**Finding the pressure for a set minimum direct gap in Rb3Na2Br5 (I4/mmm)**

This entry finds the pressure at which the minimum direct gap of Rb3Na2Br5 (I4/mmm) reaches 4.20 eV, within 0.03 eV. Calculations with PBE in VASP 6.6.1 supply each value. Runs are possible at 0, 2, 4, 6 and 8 GPa only.

Starting at 8 GPa, the calculation gives 4.49 eV. The first result, from a setting at the end of the range, lies above the target. The remaining settings all lie on one side, and the search picks 6 GPa from them. This run returns 4.37 eV.

A linear estimate from the last two runs puts the target near 3.2 GPa. The run at 4 GPa, the closest setting available, gives 4.22 eV. With this result inside the tolerance, the search concludes after three runs.